**Finding the biaxial strain in the (100) plane that gives Li2MnSiO4 (I-42m) the volume per atom we want**

Our task is to find the biaxial strain in the (100) plane at which Li2MnSiO4 (I-42m) has a volume per atom of 10.80 Å³, within 0.01 Å³. We shall do this by running MACE-MPA-0 calculations in MACE 0.3.16. Runs are possible at -1, -0.5, 0, +0.5 and +1 %, and at no other settings in between or beyond these.

A first run at 0 % returns 10.86 Å³.

So far the value is too high. Since stretching a crystal usually gives it more volume, the next setting to try is -0.5 %, which gives 10.79 Å³.

This is within the tolerance, so the search ends here.

If we interpolate between runs, the value would be exactly 10.80 Å³ at roughly -0.429 %.